Target volume per atom for Ti2TaAl6 (C222): a scan over pressure

The target is a volume per atom of 15.249 Å³ for Ti2TaAl6 (C222), with a tolerance of 0.100 Å³. The setting varied is the pressure. Each run uses PBEsol in GPAW. Calculations could be carried out at 0, 5, 10 and 20 GPa and at no other settings.

At 0 GPa, the calculation yields 16.514 Å³. The value obtained so far is too high. Since pressure lowers the volume per atom, the search moves to 5 GPa. This run gives 15.842 Å³. A straight line through the last two runs reaches the target at about 9.4 GPa. The nearest available setting is 10 GPa. It gives 15.285 Å³. The result falls within the tolerance. In total, the search took three runs.